**Screening crystals that contain gallium for a target longitudinal speed of sound**

The task is to find, among 14 crystals that contain gallium, one whose longitudinal speed of sound is 5.15 km/s within 0.10 km/s. Calculations use PET-OMat-S in UPET 0.3.1, one crystal at a time.

Each candidate's mean atomic mass is known beforehand, as listed below.

```
candidate    structure  mean atomic mass (u)
AlGaNiRu          P4mm                 64.12
AlGa2AsP2         P3m1                 50.55
AlGa3Sb4         P-43m                 90.40
NaGaS2           I-42d                 39.21
Ga3SbAsP          Imm2                 72.80
AlGa5As2P4          Cm                 54.11
Ga3In3Sb5As         Cm                103.11
GaMo2C             R3m                 68.41
ScGaAu          P6_3mc                103.88
TiGa2InSb4        Pmm2                 98.65
AlGaBi2           P3m1                128.67
Al4Ga2SbAs5       P3m1                 61.98
Ga4InSb2As3       Imm2                 86.20
CaZn3Ga           I4mm                 61.19
```

Earlier results show a pattern for crystals that contain gallium. Those with a higher mean atomic mass mostly have a lower longitudinal speed of sound, which guides the next pick.

1. Calculated first, AlGaBi2 has a longitudinal speed of sound of 3.14 km/s.
2. Too low. Next comes Ga3SbAsP, with a lower mean atomic mass of 72.80 u, giving 4.61 km/s.
3. On a straight line through the last two points, the target lies near a mean atomic mass of 52.28 u. AlGa2AsP2 (50.55 u) is nearest and yields 5.84 km/s.
4. The last two results, on a straight line, call for a mean atomic mass near 63.03 u. Al4Ga2SbAs5 comes closest with 61.98 u and gives 5.08 km/s.

That matches the target of 5.15 km/s, so this is the crystal sought. The search ends after four runs.